The pressure giving a mean nearest-neighbour distance of 2.717 Å ± 0.005 Å for Cd4Te3Se (R3m) is sought. Runs are made with PBE in VASP 6.6.1. No settings other than 0, 2, 4 and 6 GPa can be run.

The first run is made at 0 GPa. Result: 2.796 Å. Because pressure usually brings the atoms closer together, and the value obtained so far is too high, the search was moved to 4 GPa. This run gave 2.719 Å. The result lies within the tolerance of the target, so the search was ended after two runs.